The search for a given effective electron mass among crystals of four elements

The aim is to identify which of 10 crystals of four elements has an effective electron mass of 0.142 mₑ, to within 0.020 mₑ. The effective electron mass is calculated with PBEsol in VASP, one candidate at a time. For each candidate, the band gap has been determined in previous calculations, as summarised in the table below.

```
candidate     structure  band gap (eV)
Ca8MgCdSe10        P3m1          1.230
Mg2Ge2Sb3As          C2          0.316
Na2ZnSnO4           P-1          1.873
RbMgHBr2           Pmmm          3.899
CaHfAl2O6        P4/mmm          2.159
BeCd2HgS4          Pmm2          0.889
Ta2Sn2Pb4O13       Imm2          1.423
ScAlCu2O4          C2/m          2.014
LaMg2TaO6          C2/m          3.096
Zn2Be2Te3S           Cm          1.273
```

Among crystals of four elements, a larger band gap has generally been found to accompany a larger effective electron mass in earlier results. The selection of candidates is guided accordingly.

The search begins with Mg2Ge2Sb3As, for which the calculation gives 0.041 mₑ. The result is below the target, which points to a crystal with a larger band gap. For Ca8MgCdSe10, with a band gap of 1.230 eV, the value obtained is 0.402 mₑ. The straight line defined by the last two results reaches the target at a band gap of approximately 0.572 eV. The next calculation is therefore made for BeCd2HgS4, whose band gap of 0.889 eV is closest, and gives 0.142 mₑ. As this value is within the tolerance of the target, the search is concluded, and this crystal is the one sought.